At which pressure does the change in volume per atom of Ti4Al3CoCu8 (P4/mmm) come to −9.4 %, within 0.3 %? Calculations with SevenNet-l3i5 in SevenNet 0.13.0 are used to answer this. Calculations are available only at the following settings: 4, 8, 12 and 16 GPa.

At 4 GPa, the first run yields −2.8 %. The search proceeds to 12 GPa and obtains −7.4 %. This follows from the first run, made at the edge of the range, having returned too high a value, which left only one side to explore. Drawing a straight line through the last two results gives about 15.5 GPa for the target. The run is made at 16 GPa, the nearest available setting, and yields −9.3 %. That is close enough to −9.4 %, and no further runs are made. In total three runs were needed.

Below, the runs set out above are listed in full, in the order in which they were made.

<table>
<tr><th>pressure (GPa)</th><th>change in volume (%)</th></tr>
<tr><td>4</td><td>−2.8</td></tr>
<tr><td>12</td><td>−7.4</td></tr>
<tr><td>16</td><td>−9.3</td></tr>
</table>